Exercise: which of 15 crystals of three elements has a density of 4.00 g/cm³, within 0.10 g/cm³? The density is calculated with LDA+U in SIESTA 5.4.2, one candidate at a time. The candidates, with their known mean atomic mass:

| candidate | structure | mean atomic mass (u) |
|---|---|---|
| Si2CO2 | I-4m2 | 20 |
| RbCdF3 | cubic perovskite | 51 |
| WMoO6 | Pmm2 | 47 |
| TiGeO4 | P6_3mc | 31 |
| Ca3TiO5 | I4/mcm | 28 |
| SnSiO4 | Cmmm | 35 |
| ZrZnO3 | R-3 | 41 |
| Sn2CO2 | I-4m2 | 56 |
| Sr3TiO5 | I4/mcm | 43 |
| NaCuO | I4/mmm | 34 |
| MgTiO3 | R3c | 24 |
| RbMnF3 | cubic perovskite | 39 |
| HfSiO4 | P6_3mc | 45 |
| PbTiO3 | cubic perovskite | 61 |
| Na2FeO3 | Cmc2_1 | 25 |

Guide: in earlier results for crystals of three elements, the density is mostly higher where the mean atomic mass is higher. The search begins with RbCdF3, giving 5.17 g/cm³. To bring the value down, we choose a lower mean atomic mass. Sr3TiO5 has 43 u and gives 5.05 g/cm³. Since the value is too high, SnSiO4 follows, its mean atomic mass being lower at 35 u. It yields 5.92 g/cm³. The value for SnSiO4 is further off than before, against the rule of thumb. Mean atomic mass is not all that matters, and the search continues. Since the value is too high, Si2CO2 follows, its mean atomic mass being lower at 20 u. It yields 3.27 g/cm³. The last two results, on a straight line, meet the target at a mean atomic mass of about 24 u. Nearest among those left: MgTiO3, 24 u, giving 3.97 g/cm³. This crystal meets the tolerance and ends the search.